One candidate at a time, PBE runs in CP2K 2026.2 look for a crystal among 12 crystals of space group C2/m with a band gap of 4.494 eV, within 0.200 eV. The formation energy of every candidate is known from earlier calculations and listed below.

```
candidate,formation energy (eV/atom)
MgZnGeSe4,-0.4499
Mg4HfSiO8,-2.7801
Nb2VN3,-1.0452
Li2Au5,-0.2818
MgZnSiSe4,-0.4991
Li2TaNbN4,-1.0689
Mg4ZrHfO8,-2.9303
Al3Ga2,0.0422
YAlSi2O7,-2.9750
Ni3RuSi8,-0.3533
YTaPb2S6,-1.0021
MgHfZnSe4,-0.9804
```

Among crystals of space group C2/m, those whose formation energy is higher have mostly shown a smaller band gap in earlier results. The search uses this as a guide.

MgZnGeSe4 comes first. Its band gap is 0.000 eV. The result is too low. Next comes YAlSi2O7, whose formation energy is lower (-2.9750 eV/atom). It gives 4.525 eV. This crystal is the one the search was looking for.